The workflow varies the biaxial strain in the (001) plane for TiTaVSi6 (P2). It stops when the calculated volume per atom is within 0.1 Å³ of 13.0 Å³. All runs use r2SCAN in GPAW. The available settings are limited to -3, -2, -1 and 0 %.

At −1 %, the first run gives 13.5 Å³.

The value so far is too high. Since stretching a crystal usually gives it more volume, the next setting is taken from the side this points to. That setting is −3 %. It gives 13.1 Å³.

The result is close enough to the target. The search finishes after two runs.